Using vdW-DF-cx in SIESTA 5.4.2, I went through 9 crystals that contain tin one at a time to find one with a formation energy of -0.59 eV/atom, allowing 0.08 eV/atom. Earlier calculations had given the volume per atom for every candidate, listed below.

```
candidate   structure  volume per atom (Å³)
GeSn4C           P3m1                  27.1
CoAgSn8          C222                  24.3
WSnS4           P-3m1                  19.7
Mg2CdSn2S5     I4/mmm                  21.3
Na2HfSnO4          Cm                  15.7
CdSn2Se2S        P3m1                  24.8
Ba2SnPbO6      P4/mmm                  15.3
Ag2SnPbS5        P3m1                  20.8
GeSnSe4          P2/m                  25.1
```

For crystals that contain tin, a larger volume per atom had mostly gone with a higher formation energy in earlier results. I chose candidates with that in mind.

I started with Ag2SnPbS5, which gave -0.32 eV/atom. The result was above the target, so the next candidate needed a smaller volume per atom. I chose WSnS4 (19.7 Å³), which gave -0.64 eV/atom. Since that was close enough to -0.59 eV/atom, this crystal was the one sought.